In this section I try to find which of 9 crystals that contain calcium has a band gap of 1.18 eV to within 0.20 eV, calculating the band gap of one candidate after another with EV93 in VASP. For the structures, I used geometries that had been relaxed earlier with r2SCAN. The following table gives the mean atomic mass of each candidate, which was known before the search.

```
candidate     structure  mean atomic mass (u)
SrCa3Nb2O9        P-3m1                    36
Ca8Bi3AsO2         Amm2                    75
Ca4Cl5F3             Pm                    33
BaSrCa2Nb2O9      P-3m1                    42
CaF2               Pnma                    26
Ca3Ta2O8           R-3m                    47
Ca4Bi2O          I4/mmm                    85
Ca4BiAsO           Cmcm                    66
CaLa2SiO6           R-3                    44
```

Previous results for crystals that contain calcium reveal a tendency for a higher mean atomic mass to accompany a smaller band gap, and the candidates were chosen with this in mind.

I started with Ca4Cl5F3, and its band gap comes out as 5.37 eV. The result is too high, which points to a higher mean atomic mass. The next candidate is therefore Ca4BiAsO, with a mean atomic mass of 66 u, and it gives 1.10 eV. This is close enough to the target of 1.18 eV, so this crystal is the one that was sought, found after two runs.